**Finding a given density of states near the Fermi level among crystals of space group P6/mmm**

Which of 11 crystals of space group P6/mmm has a density of states near the Fermi level of 0.23 states/eV per atom, within 0.03 states/eV per atom? I calculated the density of states near the Fermi level for one candidate at a time, using r2SCAN in VASP. Structure relaxation was done earlier, with PBE.

Each candidate's mean atomic mass is known beforehand and listed here.

```
candidate  mean atomic mass (u)
MgB2                      15.31
SnC6                      27.25
ZrCo3P2                   55.00
MoGe                      84.29
LuRu5                    113.39
HfCo3P2                   69.54
GdCo5                     75.32
ScCo3P2                   47.28
FeGe                      64.24
Ti                        47.87
LuNi5                     78.07
```

For crystals of space group P6/mmm, earlier results show a higher density of states near the Fermi level mostly in those with a higher mean atomic mass. The search follows this.

1. For LuRu5, the first candidate, the result is 0.97 states/eV per atom.
2. Too high. I moved to a lower mean atomic mass with ScCo3P2 (47.28 u), which gives 0.51 states/eV per atom.
3. The value is too high, so a lower mean atomic mass is needed. SnC6, at 27.25 u, gives 0.24 states/eV per atom.

That meets the target of 0.23 states/eV per atom, and the search stops after three runs.